## Searching crystals of space group Fmmm that contain sulfur for a given density

The task in this entry is to find, among 9 crystals of space group Fmmm that contain sulfur, one whose density is 8.88 g/cm³ within 0.10 g/cm³. Each candidate is calculated separately with PET-MAD-S 1.6 in UPET 0.3.1.

Known beforehand is the mean atomic mass of each candidate. It is listed here.

```
candidate   mean atomic mass (u)
Cs2Pd3S4                    79.3
Hg2TeS                     140.2
Al2TeS                      53.4
W2S3O3                      64.0
Cs2Pd2PtS4                  89.1
Mg2SeS                      39.9
Ga2TeS                      74.8
Cs2Pt3S4                   108.8
In2TeS                      97.3
```

Earlier results for crystals of space group Fmmm that contain sulfur show that those with a higher mean atomic mass mostly have a higher density, and I use this to guide the choice. The first candidate is Al2TeS, and its density comes out as 3.53 g/cm³. That is too low, so I turn to a crystal with a higher mean atomic mass: Hg2TeS, whose mean atomic mass is 140.2 u. It gives 8.90 g/cm³. This is the crystal I was looking for.